Calculations with SevenNet-0 in SevenNet were made, one candidate at a time, to find which of 10 crystals of space group Pm-3m reached a Young's modulus of 282.01 GPa, within 10.00 GPa.

The mean nearest-neighbour distance of each candidate was already known from earlier calculations and is listed below.

| candidate | mean nearest-neighbour distance (Å) |
|---|---|
| Ca3SnS | 2.87 |
| Gd3TiC | 2.71 |
| Hf4CN3 | 2.28 |
| Ga3AlN4 | 2.11 |
| Lu3ZrS4 | 2.67 |
| HfTa3C4 | 2.26 |
| TiPd3Si8 | 2.50 |
| Y3InP4 | 2.84 |
| V4N | 2.10 |
| GaIn3Sb4 | 3.03 |

In selecting candidates, I relied on the trend found earlier for crystals of space group Pm-3m: those with a larger mean nearest-neighbour distance mostly showed a lower Young's modulus.

The search began with Y3InP4, which gave 108.92 GPa. This was too low, so a crystal with a smaller mean nearest-neighbour distance was tried next: Hf4CN3, with a mean nearest-neighbour distance of 2.28 Å. It gave 291.39 GPa. This was the crystal that had been sought, and the search ended there.